Calculations with PBE in GPAW are used to find, among 9 crystals of three elements, one whose minimum direct gap equals 3.18 eV within 0.08 eV. One candidate is calculated at a time.

Values of formation energy from earlier calculations are available for all candidates and are shown here.

```
candidate          formation energy (eV/atom)
HfSiO4 (P-42_1m)                       −2.834
ScTaO4 (Cmc2_1)                        −3.052
NbCuO3 (C2/m)                          −1.943
Sc3TaO7 (Cmmm)                         −3.145
Na3AuCl4 (I4/mmm)                      −1.350
Al3SbAs2 (Imm2)                        −0.363
LuNbO4 (P-4m2)                         −2.913
GeSn3O8 (P3m1)                         −1.257
GeSnO3 (C2/c)                          −1.407
```

In earlier results for crystals of three elements, the minimum direct gap was mostly smaller when the formation energy was higher. This tendency is used to select among the candidates.

The first candidate is ScTaO4, with a minimum direct gap of 3.44 eV. To bring the result down, a crystal with a higher formation energy is chosen, namely HfSiO4 at −2.834 eV/atom, and it yields 3.17 eV. The search therefore ends with this crystal, having required two runs in total.